### Finding the share of Si replaced by Sn that gives SiGe (zinc blende) a target lattice parameter a

The task is to find the share of Si replaced by Sn at which SiGe (zinc blende) has a lattice parameter a of 5.7653 Å, to within 0.0300 Å. The calculations use PBE in GPAW 26.7.0. Our choice is restricted to 0, 25, 50, 75 and 100 %, because these are the only settings at which a run can be done.

We start at 50 % and obtain 5.9021 Å. The value is above the target, but one run does not show the direction. So we try 25 %, which gives 5.7555 Å. With this, we are within the tolerance of the target, and no further runs are needed.